This search looks for a density of 2.2 g/cm³, within 0.3 g/cm³, among 11 crystals of two elements. Each candidate is calculated in turn, using PBE in VASP. Known mean atomic mass of each candidate:

\begin{tabular}{lr}
\hline
candidate & mean atomic mass (u) \\
\hline
ZrSi2 (I-4m2) & 49.1 \\
Be3Te2 (Pm-3m) & 56.4 \\
Mg2O5 (P-3m1) & 18.4 \\
Rb2Si (P4\_2/mnm) & 66.3 \\
SiO2 (Fd-3m) & 20.0 \\
MnSb (CsCl type) & 88.3 \\
AlH5 (P6/mmm) & 5.3 \\
Na4H (Pm-3m) & 18.6 \\
NaAu (Cm) & 110.0 \\
ScTa (Pmma) & 113.0 \\
HgS (CsCl type) & 116.3 \\
\hline
\end{tabular}

For crystals of two elements, earlier results link the two properties. Those with a higher mean atomic mass mostly have a higher density. The next candidate is chosen on this basis. The first candidate is ZrSi2. Its density comes out as 4.2 g/cm³. The result is above the target. Next is SiO2, whose mean atomic mass is lower, at 20.0 u. It gives 1.9 g/cm³. This crystal meets the target of 2.2 g/cm³. The search ends here.